Let us find, among 11 crystals that contain sodium, one whose volume per atom is 13.26 Å³ within 0.80 Å³. We calculate the candidates one by one with PET-OMAD-S in UPET.

Each candidate's mean atomic mass is known in advance and listed here.

```json
[
  {"candidate": "NaCd4As3 (R-3m)", "mean atomic mass (u)": 87.2},
  {"candidate": "K3NaH4S4 (P1)", "mean atomic mass (u)": 22.7},
  {"candidate": "Na3LiI4 (P-43m)", "mean atomic mass (u)": 72.9},
  {"candidate": "K7NaS4 (P-43m)", "mean atomic mass (u)": 35.4},
  {"candidate": "NaLaHfSnO6 (I-4)", "mean atomic mass (u)": 55.5},
  {"candidate": "Na3HfF8 (Cmcm)", "mean atomic mass (u)": 33.3},
  {"candidate": "Na6SeC (Pmmm)", "mean atomic mass (u)": 28.6},
  {"candidate": "NaNO3 (R-3c)", "mean atomic mass (u)": 17.0},
  {"candidate": "Na4HI3 (Pm-3m)", "mean atomic mass (u)": 59.2},
  {"candidate": "Na2LiAlF6 (Fm-3m)", "mean atomic mass (u)": 19.4},
  {"candidate": "Na2PtS2 (Immm)", "mean atomic mass (u)": 61.0}
]
```

Among crystals that contain sodium, a higher mean atomic mass has mostly gone with a larger volume per atom in earlier results, which tells us where to look.

1. We start with K7NaS4, which gives 31.69 Å³.
2. That's above the target. Next is NaNO3, whose mean atomic mass is lower at 17.0 u, and it gives 12.49 Å³.

This crystal meets the target, and we have found it after two runs.